The target is a density of 5.66 g/cm³ for ScInCdO4 (R3m), with a tolerance of 0.01 g/cm³. The setting varied is biaxial strain in the (0001) plane, and each point is calculated with SevenNet-l3i5+D3(BJ) in SevenNet 0.13.0. Calculations are available only at 0, +0.8, +1.6 and +2.4 %.

The search begins at 0 %, with a result of 5.71 g/cm³. Because stretching a crystal usually lowers its density, a value that is too high points to +1.6 % as the next setting. That run gives 5.61 g/cm³. A linear estimate from the last two points gives about +0.80 %. The closest setting available, +0.8 %, gives 5.66 g/cm³. This meets the target within the tolerance, which ends the search.